Finding a crystal with a target elastic constant C13 among crystals of four elements

This section identifies a crystal among 8 crystals of four elements whose elastic constant C13 equals 89.43 GPa within 3.00 GPa. Each candidate is calculated in turn with SevenNet-0 in SevenNet.

The table below gives the volume per atom of every candidate from earlier calculations.

```
candidate,volume per atom (Å³)
ScTiAl2O6 (R3),9.979
Sc3Al2InN6 (P3m1),13.502
KBa4Bi3O (I4/mcm),39.868
ZrHfSnSe6 (P3m1),24.887
Sc2AlRuO6 (R3),10.758
Mg2ZrSiO6 (R3),10.352
ScZn2Al3O8 (R-3m),10.339
LaLuY2O6 (P3m1),14.229
```

The choice of candidates follows a trend seen in earlier results for crystals of four elements. In these, a larger volume per atom usually comes with a lower elastic constant C13.

For Mg2ZrSiO6, the first candidate, the calculation gives 67.00 GPa. Since the result is too low, the next candidate has a smaller volume per atom. ScTiAl2O6 (9.979 Å³) gives 115.75 GPa. A larger volume per atom should lower the result, so we calculate ScZn2Al3O8, with 10.339 Å³, and find 102.48 GPa. After three runs, we close the search without a suitable crystal. To meet the target of 89.43 GPa, the crystal needs a volume per atom between 10.339 Å³ and 10.352 Å³ according to the data and the search rule. No remaining candidate falls in this interval, and ScZn2Al3O8 comes closest at 102.48 GPa.